**Selection of a crystal with a target Young's modulus from crystals of space group P-4m2**

The question addressed here is which of 13 crystals of space group P-4m2 has a Young's modulus of 144.1 GPa, within 4.0 GPa. The Young's modulus is calculated with PBE in CP2K, one candidate at a time.

Earlier calculations provide the mean nearest-neighbour distance for each candidate, as given in the following table.

| candidate | mean nearest-neighbour distance (Å) |
|---|---|
| RbScCdN2 | 2.42 |
| Al2SbP | 2.50 |
| GePb2C | 2.50 |
| Ge3C | 2.20 |
| HgCdSe2 | 2.70 |
| SiSn3 | 2.73 |
| GeSiC2 | 1.93 |
| Zn2SeS | 2.40 |
| Si3Ge | 2.39 |
| Si3Sn | 2.46 |
| InBP2 | 2.19 |
| NbSiC2 | 1.97 |
| KLiPbN2 | 2.39 |

Among crystals of space group P-4m2, a larger mean nearest-neighbour distance has mostly gone with a lower Young's modulus in earlier results, and the search makes use of this.

The first candidate is Zn2SeS, whose Young's modulus comes out as 77.0 GPa. The result lies below the target. Moving to a smaller mean nearest-neighbour distance, the next candidate is Ge3C, at 2.20 Å, and it gives 149.6 GPa. Since the value is too high, a candidate with a larger mean nearest-neighbour distance follows, namely Si3Ge with 2.39 Å. The calculation gives 143.3 GPa. Having reached the target after three runs, the search ends with this crystal.